At which strain along [010] under uniaxial stress does the volume per atom of NaLiAs2Se4 (Cm) reach 22.604 Å³, within 0.020 Å³? Calculations with PBEsol in GPAW answer this. Calculations are available only at the following settings: -2, -1, 0, +1 and +2 %.

Our starting point is 0 %, which gives 22.350 Å³. The value so far is too low. Since stretching a crystal usually gives it more volume, the next setting should lie on the side this indicates, so we try +1 %. It gives 22.464 Å³.

A straight line through the last two runs reaches the target at about +2.2 %. The nearest available setting is +2 %, which gives 22.591 Å³. That is close enough to 22.604 Å³, and the search stops after three runs.